### Pressure required for a target lattice parameter c of Cd2TeSe (P3m1)

The pressure is sought at which Cd2TeSe (P3m1) has a lattice parameter c of 6.93 Å within 0.01 Å. Each run is an LDA calculation in GPAW 26.7.0. Settings other than 0, 2, 4 and 8 GPa are not available.

At 0 GPa, the first result is 7.17 Å.

So far the value is too high, and pressure usually shortens the lattice parameters. This points to 4 GPa, which gives 7.03 Å.

By a straight line through the last two results, the target lies at about 6.9 GPa. Run at the nearest setting, 8 GPa: 6.93 Å.

This meets the target within the tolerance, and no further runs are needed.

All runs described above, in order of execution:

| pressure (GPa) | c (Å) |
|---|---|
| 0 | 7.17 |
| 4 | 7.03 |
| 8 | 6.93 |